We search 10 crystals with the bcc structure for one with an elastic constant C12 of 169.7 GPa, within 7.0 GPa, and calculate the elastic constant C12 with optB86b-vdW in VASP for one candidate at a time. Earlier calculations give the volume per atom for each candidate, as the table lists.

```
candidate  volume per atom (Å³)
Au                       17.501
Na                       36.490
Ti                       16.732
Mn                       10.616
W                        15.820
Mo                       15.561
Ta                       17.934
Nb                       18.027
Ag                       17.237
In                       26.804
```

The search relies on earlier results for crystals with the bcc structure, in which a larger volume per atom mostly comes with a lower elastic constant C12. Our first calculation, for Nb, yields an elastic constant C12 of 140.9 GPa. The last value lies below the target, so the next candidate needs a smaller volume per atom. We choose Mo (15.561 Å³), which gives 169.6 GPa. This is the crystal in question, and the search ends after two runs.